This search covers 13 crystals of space group Amm2. The goal is a density of 6.000 g/cm³ within 0.300 g/cm³, and candidates are calculated one after another using PET-OMAD-S in UPET 0.3.1.

For each candidate the mean atomic mass is known in advance. The values are as follows.

| candidate | mean atomic mass (u) |
|---|---|
| Zn3Pt3SiSn | 116.0 |
| Sr3Ca3Au2Hg2 | 117.8 |
| Ga4P3N | 48.2 |
| AlIn3Sb2P2 | 84.6 |
| ZrTiSi4 | 41.9 |
| Sr2Zr2P3Cl3 | 55.7 |
| Ta2Co3Mo3 | 103.3 |
| Al2GaInN4 | 36.8 |
| Nb3B2C | 52.1 |
| Au4SiPbP4 | 114.7 |
| Zr2GaBi | 115.3 |
| CdCu2SnTeSe3 | 90.3 |
| W3TeO12 | 54.4 |

For crystals of space group Amm2, previous results indicate that the density mostly rises with the mean atomic mass: a higher mean atomic mass tends to mean a higher density. The choice of candidate follows this trend. We start with Ta2Co3Mo3. It gives 12.224 g/cm³. To bring the value down toward the target, we try a lower mean atomic mass. Al2GaInN4, at 36.8 u, gives 5.141 g/cm³. According to a straight line through the two most recent results, the target corresponds to a mean atomic mass of about 44.9 u. The candidate closest to this value is ZrTiSi4, with 41.9 u, and it produces 4.606 g/cm³. With ZrTiSi4, the value moved further from the target, which the rule of thumb did not predict. Mean atomic mass alone is not enough, so we keep searching. Since the value is too low, the next choice is Sr2Zr2P3Cl3, whose mean atomic mass of 55.7 u is higher. It yields 3.892 g/cm³. The rule of thumb failed for Sr2Zr2P3Cl3, whose result moved away from the target. Mean atomic mass is only part of the picture, and the search goes on. Since the value is too low, the next choice is AlIn3Sb2P2, whose mean atomic mass of 84.6 u is higher. It yields 4.965 g/cm³. Too low. We move to a crystal with a higher mean atomic mass, namely CdCu2SnTeSe3 (90.3 u), which gives 5.923 g/cm³. That meets the requirement, and this crystal is the one the search was after. The search took six runs.